Finding the biaxial strain in the (0001) plane that gives AlGa2In2As5 (R3m) a set volume per atom

Which biaxial strain in the (0001) plane gives AlGa2In2As5 (R3m) a volume per atom of 26.051 Å³, within 0.060 Å³? Each run is a PBEsol calculation in VASP 6.6.1. Only the settings 0, +1, +2 and +3 % are open for runs.

Initial setting 0 % gives 24.929 Å³. Current value: too low. It is known that stretching a crystal usually gives it more volume. This points to +2 % as the next setting, and it gives 25.664 Å³.

On a straight line through the last two runs, the target falls at about +3.1 %. The run at +3 %, closest to that, gives 26.031 Å³. That lies close enough to the target of 26.051 Å³, and the search stops here after three runs.

All runs described above are listed below in the order in which they were made.

| strain (%) | volume per atom (Å³) |
|---|---|
| 0 | 24.929 |
| 2 | 25.664 |
| 3 | 26.031 |